For BaMnAsP (I4/mmm), the density depends on biaxial strain in the (110) plane. Which value gives 5.46 g/cm³, within 0.01 g/cm³? PBEsol calculations in VASP decide. We may pick from -1.6, -0.8, 0, +0.8 and +1.6 %. No other setting can be run.

First try: +0.8 %. This gives 5.52 g/cm³.

Our value is too high. Because stretching a crystal usually lowers its density, the search moves toward +1.6 %. That run gives 5.46 g/cm³. It meets the tolerance. In total the search took two runs.